Which thickness of a hydrogen-capped film with (10-11) faces sets the ionisation energy of C (R-3) to a given value

Question: at what thickness of a hydrogen-capped film with (10-11) faces does the ionisation energy of C (R-3) reach 4.092 eV, within 0.040 eV? I answered this with PBEsol calculations in the unnamed code. Only 4, 7.1, 10.3 and 13.4 Å can be run, and nothing in between.

I began at 13.4 Å and got 3.829 eV. Too low at the extreme setting means the remaining settings are all on one side. The next run uses 7.1 Å and returns 4.106 eV. The target was 4.092 eV, and this result is within the tolerance, which ends the search.